At which pressure does the mean nearest-neighbour distance of Ca2OF2 (Cmmm) come to 2.2930 Å? We accept results within 0.0020 Å. The calculations use PBE+D3 in CP2K. The runs are limited to 0, 1.5, 3 and 4.5 GPa.

The first run is at 0 GPa. It gives 2.3144 Å. The result was too high, so the setting had to change. From physics, pressure usually brings the atoms closer together. This points to 3 GPa, which gave 2.2935 Å. This is within the tolerance of the target, so the search ends.